For 12 crystals that contain tin, the aim was to find one with a Debye temperature of 212.5 K, within 10.0 K. The Debye temperature was obtained one candidate at a time, with PBEsol in CP2K.

The following table lists the mean atomic mass of each candidate, as already known:

```
candidate,mean atomic mass (u)
SrAlSn (P-6m2),77.8
PdSn2 (fluorite),114.6
HfSnSe2S2 (C2),86.5
Ti3SnS8 (P-4),43.2
SnSbClO2 (Cmcm),61.6
HfSnO4 (Cmmm),60.2
AuSn (R-3m),157.8
WSnO5 (Cc),54.6
Ca6SiSnN2 (Fm-3m),41.5
GeSn (Pmma),95.7
Ba2TaSnO6 (P4/mmm),67.0
RhSn2 (fluorite),113.4
```

For crystals that contain tin, a higher mean atomic mass has been found in earlier results to go mostly with a lower Debye temperature. The choice was guided by this.

1. A value of 135.1 K was obtained for AuSn, the first candidate.
2. Too low, so the search moved to a lower mean atomic mass, choosing RhSn2 at 113.4 u. It gave 216.8 K.

With this value the target of 212.5 K is reached within the tolerance, and this crystal was taken as the answer after two runs.